Question for this entry: at which biaxial strain in the (010) plane does the minimum optical phonon frequency of WMo (Cmmm) come to 100 cm⁻¹ (within 2 cm⁻¹)? I answer it with LDA runs in GPAW 26.7.0. My runs have to be done at one of 0, +1.5, +3 and +4.5 %.

Run 1 at 0 %: 142 cm⁻¹. My starting point was already at the end of the range, and the result there was too high. That leaves only one direction to go, so the next run was +1.5 %, which gave 128 cm⁻¹. A straight line through the last two runs reaches the target at about +4.5 %. The nearest setting available is +4.5 %, which gives 100 cm⁻¹. This is within tolerance, so the search ends after three runs.